Search among crystals of space group R-3m for a given maximum zone-centre phonon frequency without LO shift

Which of 12 crystals of space group R-3m has a maximum zone-centre phonon frequency without LO shift of 562.1 cm⁻¹, within 20.0 cm⁻¹? The maximum zone-centre phonon frequency without LO shift is calculated with r2SCAN in VASP, one candidate at a time.

Earlier calculations give the mean nearest-neighbour distance of all candidates. They are collected in the following table.

| candidate | mean nearest-neighbour distance (Å) |
|---|---|
| MgPdO2 | 2.14 |
| KBiF4 | 2.38 |
| TlBiTe2 | 3.23 |
| ZrPbN2 | 2.37 |
| YIn3N4 | 2.36 |
| Sb | 2.93 |
| Rh3Si2Se2 | 2.44 |
| GaP | 2.29 |
| ZrRuN2 | 2.20 |
| CdPbSe2 | 2.92 |
| PtIr | 2.75 |
| MgNiO2 | 2.09 |

Among crystals of space group R-3m, earlier results indicate that a larger mean nearest-neighbour distance mostly goes with a lower maximum zone-centre phonon frequency without LO shift. The choice of candidates was guided by this. The first candidate is KBiF4. Its maximum zone-centre phonon frequency without LO shift comes out as 428.6 cm⁻¹. This is too low, so a crystal with a smaller mean nearest-neighbour distance is taken next: MgPdO2, with 2.14 Å. It gives 494.7 cm⁻¹. Too low. Next is MgNiO2, whose mean nearest-neighbour distance is smaller (2.09 Å). Result: 566.6 cm⁻¹. This crystal is the one sought, and the search ends here.